Calculations with r2SCAN+D3(BJ) in GPAW are used to search 14 crystals that contain hydrogen for one whose band gap comes to 6.4 eV, allowing a deviation of 0.2 eV, with one candidate calculated at a time.

The table below gives the mean nearest-neighbour distance of the candidates, taken from earlier calculations.

| candidate | mean nearest-neighbour distance (Å) |
|---|---|
| HCl (Cmc2_1) | 1.31 |
| K2SrH2Br2 (P4/mmm) | 2.82 |
| MgH2O2 (P-3m1) | 1.19 |
| LiHF2 (R-3m) | 1.35 |
| Rb2CaH2Cl2 (P4/mmm) | 2.67 |
| CsRbH2 (R-3m) | 3.04 |
| SrGaSiH (P3m1) | 2.11 |
| CaAg2H2Cl2 (P4/mmm) | 2.32 |
| H2O (P4_2nm) | 0.98 |
| RbH (rock salt) | 2.96 |
| LiH (rock salt) | 1.98 |
| TeH3CCl3 (P2_1/c) | 1.75 |
| K2CaH2Br2 (P4/mmm) | 2.69 |
| K3NaH4 (Pm-3m) | 2.71 |

For crystals that contain hydrogen, earlier results indicate that a larger mean nearest-neighbour distance mostly comes with a smaller band gap. This relation is used to direct the search. The search opens with CsRbH2, for which the band gap comes to 2.8 eV. The result is too low, so a candidate with a smaller mean nearest-neighbour distance is needed, and LiH, at 1.98 Å, gives 3.6 eV. Because the value is below the target, MgH2O2 is tried next, since its mean nearest-neighbour distance of 1.19 Å is smaller. It returns 5.4 eV. With the value too low, the next choice is H2O, which has a smaller mean nearest-neighbour distance of 0.98 Å and gives 6.5 eV. This crystal is therefore the one that was sought, and the search ends here.